This entry searches 9 crystals that contain chlorine for a Young's modulus of 20.7 GPa, allowing a deviation of 3.0 GPa. Each candidate is calculated separately with PBEsol in the unnamed plane-wave code. The table below gives, for each candidate, the volume per atom obtained in earlier calculations.

| candidate | structure | volume per atom (Å³) |
|---|---|---|
| Cs2Ag4IBrCl4 | Pm | 31.0 |
| NaAgCl2 | Pmmn | 21.0 |
| Cs6BrCl3O | R-3c | 38.2 |
| CsSnCl3 | cubic perovskite | 33.7 |
| InCl | Cmcm | 27.6 |
| Na3LiAgBr2Cl3 | Imm2 | 21.9 |
| K6MnCl8 | Fm-3m | 31.0 |
| MgZr2N3Cl | P4/mmm | 13.5 |
| Ac4Br3ClO4 | I4mm | 22.1 |

For crystals that contain chlorine, previous results indicate that the Young's modulus is mostly lower where the volume per atom is larger. The choice of the next candidate is based on this trend.

NaAgCl2 is calculated first and gives 31.0 GPa. A larger volume per atom is called for, as the last value was too high. For Ac4Br3ClO4, with a volume per atom of 22.1 Å³, the calculation gives 83.6 GPa. The result for Ac4Br3ClO4 moved away from the target, contrary to the rule of thumb. The volume per atom is therefore not the only factor, and the search continues. Being too high, this result points to a crystal with a larger volume per atom. The choice falls on Cs2Ag4IBrCl4 (31.0 Å³), which yields 10.7 GPa. Since the value is too low, InCl is calculated next, its volume per atom (27.6 Å³) being smaller. The result is 22.6 GPa. This crystal therefore meets the requirement, and the search ends.